## The strain along [110] under uniaxial stress needed for a given transverse strain of HfCoNiSi2 (I-4m2)

The question here is at which strain along [110] under uniaxial stress the transverse strain of HfCoNiSi2 (I-4m2) reaches 0.11 %, within 0.03 %. Calculations with PET-OMat-S in UPET 0.3.1 answer it. Since the calculations can only be done at -1, -0.5, +0.5 and +1 %, the question really comes down to which of these settings gets closest.

I started at +1 %, which gives -0.28 %. The current result is too low, and a crystal that is stretched in one direction usually shrinks across it. Putting those two together, the next setting to try was -0.5 %. It gave 0.13 %. That is within the tolerance, so the search stops here.